Screening of crystals of space group P-3m1 for elastic constant C11

For 15 crystals of space group P-3m1, the question is which one reaches an elastic constant C11 of 141 GPa within 20 GPa. One candidate after another is calculated with PBEsol, using the unnamed plane-wave code.

Known from earlier calculations, the volume per atom of the candidates is as follows.

| candidate | volume per atom (Å³) |
|---|---|
| AlGa2Co2 | 13.2 |
| ScAlInN3 | 10.7 |
| Y3Mg2In | 26.0 |
| K3NaS2O8 | 14.5 |
| KTiS2 | 19.9 |
| SrCaO2 | 15.0 |
| Ta2Nb4C3 | 13.8 |
| Ta2NbGe3 | 17.6 |
| Zr2RuN3 | 10.9 |
| Ti3Ta3Al2C4 | 12.7 |
| Ge3SeS2 | 19.8 |
| Ga2InN3 | 10.4 |
| CaMg2Bi2 | 29.5 |
| La3Sb2S | 30.4 |
| ZrVN2 | 10.3 |

Previous results show a trend within crystals of space group P-3m1: a larger volume per atom mostly goes with a lower elastic constant C11. The search uses this to choose. The search starts with La3Sb2S, whose elastic constant C11 is found to be 110 GPa. Because the last result is too low, CaMg2Bi2 is chosen next for its smaller volume per atom, 29.5 Å³. It yields 72 GPa. With CaMg2Bi2, the value moves away from the target despite the rule of thumb, so the volume per atom cannot be all that counts. The search proceeds. Since the result falls short of the target, the next candidate is Y3Mg2In, with a smaller volume per atom of 26.0 Å³. Its result is 109 GPa. Too low a result leads to KTiS2, a candidate with a smaller volume per atom (19.9 Å³). The calculation gives 108 GPa. Contrary to the rule of thumb, KTiS2 gives a value further from the target, which shows that the volume per atom is not the only factor. Further candidates are calculated. Because the last result is too low, Ta2NbGe3 is chosen next for its smaller volume per atom, 17.6 Å³. It yields 252 GPa. A linear estimate puts the target at a volume per atom of about 19.4 Å³. Of the remaining crystals, Ge3SeS2 is nearest, at 19.8 Å³, and it yields 135 GPa. This crystal is therefore the one sought, and the search ends.